At which biaxial strain in the (010) plane does the strain normal to the plane of Lu2TaNbO8 (P2) come to 3.98 %, within 0.40 %? Calculations with PBE, performed in the unnamed code, are used to answer this. Only the following settings can be evaluated: -2.4, -1.2, +1.2 and +2.4 %.

The search begins at −1.2 %, which gives 1.82 %. With the result too low, the next setting is chosen on the side indicated by physics: a crystal that is stretched in a plane usually gets thinner across it. The run at −2.4 % returns 3.80 %. This meets the tolerance, and the search is complete after two runs.